Among 10 crystals of space group Pmn2_1, the task is to find one with a longitudinal speed of sound of 6.07 km/s, within 0.10 km/s. The longitudinal speed of sound is calculated with PET-MAD-S 1.6 in UPET 0.3.1, one candidate at a time.

Below is a table of the candidates and their known mean atomic mass.

<table>
<tr><th>candidate</th><th>mean atomic mass (u)</th></tr>
<tr><td>CsRbBa2I6</td><td>125</td></tr>
<tr><td>Mg3AlBS6</td><td>28</td></tr>
<tr><td>HgCdSe2</td><td>118</td></tr>
<tr><td>OsSbP</td><td>114</td></tr>
<tr><td>IrAsS</td><td>100</td></tr>
<tr><td>Al2SbAs</td><td>63</td></tr>
<tr><td>NbMoS4</td><td>53</td></tr>
<tr><td>GaBSbN</td><td>54</td></tr>
<tr><td>HgCdTe2</td><td>142</td></tr>
<tr><td>AlCd2AgS4</td><td>61</td></tr>
</table>

Since earlier results for crystals of space group Pmn2_1 mostly pair a higher mean atomic mass with a lower longitudinal speed of sound, the mean atomic mass of each candidate serves as a guide to its longitudinal speed of sound.

The first candidate is HgCdSe2, and its longitudinal speed of sound comes out at 3.17 km/s.

Since the value is too low, the next choice is NbMoS4, with a lower mean atomic mass of 53 u. The result is 6.14 km/s.

This crystal meets the requirement, and the search ends here.